We determine the strain along [0001] under uniaxial stress for which the volume per atom of Mn2TeS (R-3m) comes to 19.378 Å³, within 0.030 Å³, by a sequence of calculations with PET-OMat-S in UPET 0.3.1. At settings other than -2.4, -1.2, 0, +1.2 and +2.4 %, no runs could be done.

A first run is made at 0 %. It gives 19.087 Å³. It is known that stretching a crystal usually gives it more volume. With the current value too low, the search therefore moves to +1.2 %, where the result is 19.206 Å³. A linear estimate from the last two results places the target near +2.9 %. The run is made at +2.4 %, the closest available setting, and yields 19.379 Å³. This result is close enough to the target of 19.378 Å³, so the search stops here, after three runs in total.